### Search among bismuth-doped crystals for a specified value of the change in volume per atom

The task is to identify which of 10 bismuth-doped crystals has a change in volume per atom of 3.0 % within 0.2 %. Candidates are calculated one after another with PET-OMat-S, using UPET. Earlier calculations provide the distance to the site's neighbours of every candidate, as summarised in the table below.

| candidate | crystal structure | defect | mean distance to neighbours (Å) |
|---|---|---|---|
| Hf2SiGeO8 | I-4 | Bi-doped, cell of 24 atoms | 2.3380 |
| Cd3TeS2 | P3m1 | Bi-doped, −3% biaxial strain in the (0001) plane, cell of 24 atoms | 2.8553 |
| ZnS | zinc blende | Bi-doped, cell of 32 atoms | 2.6271 |
| Mg2SiGeN4 | Pc | Bi-doped, cell of 32 atoms | 2.1875 |
| GeSn2C | P3m1 | Bi-doped, cell of 36 atoms | 2.8617 |
| Si5Ge7 | Cm | Bi-doped, cell of 36 atoms | 2.6890 |
| BaSrTi2O6 | R3m | Bi-doped, cell of 40 atoms | 2.2098 |
| MgZnCd3Te5 | R3m | Bi-doped, cell of 30 atoms | 2.8299 |
| SnGeSiC | P3m1 | Bi-doped, cell of 36 atoms | 2.4678 |
| Si3N4 | P6_3/m | Bi-doped, cell of 28 atoms | 2.1254 |

Among bismuth-doped crystals, earlier results indicate that the change in volume per atom is mostly smaller where the distance to the site's neighbours is larger. This trend was used in selecting candidates.

A first calculation is performed for Bi-doped Cd3TeS2 and yields a change in volume per atom of 1.1 %. With the result below the target, Bi-doped SnGeSiC is selected next for its smaller distance to the site's neighbours of 2.4678 Å. This yields 1.6 %. A crystal with a smaller distance to the site's neighbours is required because the result lies below the target. Bi-doped BaSrTi2O6, with a distance to the site's neighbours of 2.2098 Å, is calculated next and gives 5.4 %. A straight line through the last two results places the target at a distance to the site's neighbours of about 2.3727 Å. Of the remaining candidates, Bi-doped Hf2SiGeO8 (2.3380 Å) comes closest and gives 4.3 %. A distance to the site's neighbours between 2.3380 Å and 2.4678 Å is indicated by the search rule together with the results obtained so far. Since no untried candidate has a distance to the site's neighbours within these bounds, no further calculations were carried out. The closest result, 4.3 %, was obtained for Bi-doped Hf2SiGeO8.